### Identifying a crystal with the target minimum direct gap among crystals that contain indium

Which of 14 crystals that contain indium has a minimum direct gap of 3.335 eV within 0.080 eV? The minimum direct gap is calculated with HSE06 in VASP, one candidate at a time. Prior to these calculations, the structures were relaxed with r2SCAN.

The known mean atomic mass of the candidates is as follows:

```
candidate	structure	mean atomic mass (u)
Al2In2BiP3	Amm2	73.19
InAgO2	R-3m	63.67
AlIn2SbP2	P3m1	73.39
V2GaInO8	P-1	34.53
In2CdGeP4	I-42m	67.32
AlIn5Sb2As4	Pmm2	95.36
Ga2InN3	Imm2	49.38
Al4InSb5	R3m	83.15
Al2In6AsP7	P3m1	64.66
Sc3AlInN5	Imm2	34.67
Al2GaIn2As5	R3m	72.79
In5BN6	P3m1	55.75
Ga2InN3	R3	49.38
GaIn2Sb2As	Imm2	102.97
```

The choice uses the trend found earlier for crystals that contain indium: a higher mean atomic mass mostly comes with a smaller minimum direct gap. We start with Ga2InN3 (R3), whose minimum direct gap comes out as 1.982 eV. Being too low, the result calls for a lower mean atomic mass. V2GaInO8, with 34.53 u, gives 3.341 eV. V2GaInO8 gives 3.341 eV, which meets the target of 3.335 eV after two runs.